For W4Se7S (Cm), the question was which biaxial strain in the (001) plane would bring the density to 10.004 g/cm³, within 0.030 g/cm³. Runs with GFN1-xTB in tblite were made to settle it. Calculations were limited to the settings -3, -2, -1 and 0 %.

We began at 0 % and obtained 9.827 g/cm³. At this stage the value was too low. It is known that stretching a crystal usually lowers its density. The search therefore continued with -2 %, and the result was 10.171 g/cm³. Treating the last two results as lying on a straight line gave an estimate of about -1.0 %, so the next run was made at -1 %, yielding 9.996 g/cm³. With the result inside the tolerance around the target of 10.004 g/cm³, the search finished after three runs.